For SiO2 (rutile), we search for the shear strain between [001] and [110] that gives a minimum direct gap of 5.659 eV, with a tolerance of 0.005 eV. The calculations use LDA in VASP. Runs can only be done at the following settings: 0, +2.25, +4.5 and +6.75 %.

The first run, at 0 %, gives 5.673 eV.

The first run used the setting at one end of the range, and its result was already too high. That leaves only the settings on one side, so the next run uses +4.5 %, which gives 5.622 eV.

Fitting a straight line to the last two points gives about +1.2 %. The closest setting we can use is +2.25 %, with a result of 5.660 eV.

The result lies within the tolerance, which completes the search.